### Screening crystals that contain selenium for a target minimum direct gap

Which of these 9 crystals that contain selenium has a minimum direct gap of 1.060 eV, within 0.040 eV? The minimum direct gap is calculated with PBE+D2 in ABINIT, one candidate at a time. These calculations start from structures that were relaxed with PBE+D3(BJ) beforehand. The candidates and their known values of mean atomic mass are listed below.

| candidate | mean atomic mass (u) |
|---|---|
| Ga2TeSe (R3m) | 87 |
| Mo2SeS3 (P3m1) | 61 |
| Mo3Se2S4 (P1) | 64 |
| Ga3Se2S (Cm) | 67 |
| Mo2Te3Se (P3m1) | 109 |
| Al3Se2S (Cm) | 45 |
| In3Se2S (Cm) | 89 |
| Na4SrSe2F2 (P4/mmm) | 42 |
| AsPTe2Se (R3m) | 88 |

The choice is guided by earlier results for crystals that contain selenium, where the minimum direct gap is mostly smaller when the mean atomic mass is higher. The first candidate is AsPTe2Se, with a minimum direct gap of 0.286 eV. That is too low, so next comes a crystal with a lower mean atomic mass: Al3Se2S, at 45 u. It gives 1.382 eV. Going by a linear estimate through the last two results, the target needs a mean atomic mass of about 58 u. Next is Mo2SeS3, closest at 61 u, which gives 1.312 eV. That is too high, so next comes a crystal with a higher mean atomic mass: Ga3Se2S, at 67 u. It gives 1.038 eV. That matches the target of 1.060 eV, so the search ends here.